### Screening crystals that contain yttrium by Young's modulus

Target: a Young's modulus of 310.1 GPa, within 8.0 GPa. The candidates are 13 crystals that contain yttrium. Their Young's modulus is calculated one by one with PET-MAD-S 1.6 in UPET.

Earlier calculations supply the formation energy. The table gives it for every candidate.

```
candidate,formation energy (eV/atom)
YAlIn2N4 (Cm),-0.8066
Y6ScInN8 (P2/m),-1.7622
YScAlN3 (C2/m),-1.6982
YScN2 (Pmmn),-2.0557
YAlIn2N4 (P3m1),-0.7820
YSc2Al3N6 (P2/m),-1.5432
YTi2AlN4 (P-42m),-1.5080
Li2LaYCu4P4 (P-3m1),-0.9092
YZrHf2 (P-6m2),0.0796
Y2ScInN4 (R-3m),-1.5299
YAl4N5 (R-3m),-1.4001
Y3MgN (Pm-3m),-0.8579
LaYCF (R-3m),-1.7534
```

Earlier results for crystals that contain yttrium show a trend. Those with a higher formation energy mostly have a lower Young's modulus. This guides the choice. The rule applies only to crystals that contain yttrium. First candidate: YZrHf2. The calculation gives 109.8 GPa. The result is too low. Next comes Li2LaYCu4P4, with a lower formation energy of −0.9092 eV/atom. Its value is 127.2 GPa. This lies below the target. The search moves to a lower formation energy. The candidate is YScN2 (−2.0557 eV/atom), and it gives 315.1 GPa. It matches the target of 310.1 GPa. The search stops after three runs.